# Working out the strain along [001] under uniaxial stress needed for a given mean nearest-neighbour distance in Si4Ge3SnC2 (Cm)

We used tblite with GFN1-xTB to work out which strain along [001] under uniaxial stress gave Si4Ge3SnC2 (Cm) a mean nearest-neighbour distance of 2.121 Å, allowing 0.001 Å either way. Only the settings -2, -1, 0, +1 and +2 % are admissible for the calculations.

At 0 %, the starting point, the calculation gave 2.125 Å.

Since stretching a crystal usually moves its atoms apart, and our value was too high, we went to -1 % next. It came out at 2.121 Å. That was within the tolerance, so we stopped there.